Runs with PBEsol in the unnamed plane-wave code are used to find the isotropic strain at which TiS2 (CdI2 type) reaches a shortest interatomic distance of 2.42 Å. A deviation of up to 0.01 Å is accepted. We can run at 0, +0.91, +1.9 and +3.98 %. No other settings are possible.

The search begins with a run at 0 %, which gives 2.38 Å.

The value so far is too low. We know that stretching the lattice lengthens the bonds. This points to +1.9 % as the next setting. It gives 2.40 Å.

A linear estimate from the last two runs points to about +3.80 %. We run at +3.98 %, the closest setting available. The result is 2.42 Å.

This is within the tolerance of the target, 2.42 Å. The search ends here, after three runs.